Runs at different values of the biaxial strain in its plane were performed with HSE06@PBE in GPAW 26.7.0 in order to bring the band gap of Sb2Te2Se (single layer) to 1.074 eV, within 0.005 eV. The geometries were not relaxed in these calculations but had been optimized earlier with PBEsol. The settings accessible to the calculations are restricted to -0.8, 0, +0.8 and +1.6 %.

At -0.8 %, a value of 1.180 eV is obtained.

With the first run placed at the extreme setting and its value too high, all remaining candidates lay on one side. Of these, +0.8 % was calculated next and yielded 1.116 eV.

Assuming a linear dependence between the last two points, the target would be reached at about +1.85 %. At +1.6 %, the nearest setting available, 1.076 eV is obtained.

The result therefore agrees with the target of 1.074 eV within the tolerance, so no further runs were made. In total, three runs were required.

All runs described above are listed in the following table in the order in which they were performed.

<table>
<tr><th>strain (%)</th><th>band gap (eV)</th></tr>
<tr><td>-0.8</td><td>1.180</td></tr>
<tr><td>0.8</td><td>1.116</td></tr>
<tr><td>1.6</td><td>1.076</td></tr>
</table>